## Matching a target band gap in Si5Ge6Sn (C2) through the strain along [010] under uniaxial stress

Which strain along [010] under uniaxial stress brings the band gap of Si5Ge6Sn (C2) to 0.257 eV, give or take 0.008 eV? The calculations below, done with PBEsol in VASP, settle it. Keep in mind that calculations could only be done for 0, +1, +2 and +3 %.

Starting at 0 %, the result is 0.408 eV. With the first run at the end of the range already too high, the search could only move one way. Running +2 % gave 0.310 eV. Linearly, the last two runs point to about +3.1 %. I used +3 %, the nearest setting, and got 0.253 eV. That is within tolerance of the target, so the search stops here.